# Crystals that contain carbon: selection by density

To identify which of 12 crystals that contain carbon had a density of 6.956 g/cm³ within 0.300 g/cm³, the candidates were calculated individually with PBE in SIESTA 5.4.2.

Values of the mean atomic mass, already known for every candidate, are given in the table below.

| candidate | mean atomic mass (u) |
|---|---|
| HfCrCN (Cm) | 64.1 |
| Zr2CN (Pmmn) | 52.1 |
| Li6SeC (P-6m2) | 16.6 |
| TaSi3C4 (P3m1) | 39.2 |
| ZrSiC2 (R3m) | 35.8 |
| TaVC2 (R-3m) | 64.0 |
| GeC (rock salt) | 42.3 |
| Si5Ge2SnC4 (P3m1) | 37.7 |
| SiC (Amm2) | 20.0 |
| TiTa2C3 (C2/m) | 74.3 |
| Sc3GaC (Pm-3m) | 43.3 |
| MoSiC (I4mm) | 45.3 |

The choice of candidates was guided by earlier results for crystals that contain carbon, in which the density was mostly higher where the mean atomic mass was higher. Starting with TaSi3C4, the calculation gave 5.602 g/cm³. As the value fell short of the target, the next candidate was MoSiC, whose mean atomic mass was higher at 45.3 u. The result was 6.311 g/cm³. A linear estimate based on the last two results gave a mean atomic mass of about 50.8 u. The candidate Zr2CN, with 52.1 u, was closest and resulted in 6.827 g/cm³. This crystal satisfied the requirement of 6.956 g/cm³, and the search closed after three runs.